The task is to find the thickness of a film with (11-20) faces that brings the electron affinity of RbSbF6 (R-3) to 4.04 eV, within 0.03 eV, with r2SCAN calculations in VASP. No settings other than 3.9, 7.7, 11.6 and 15.5 Å were accessible to the calculations.

At 15.5 Å, the first run yields 4.11 eV.

The value from the first run, made at an extreme setting, exceeds the target. With the search thus confined to one side, 11.6 Å follows and gives 4.03 eV.

This is close enough to the target, and two runs suffice.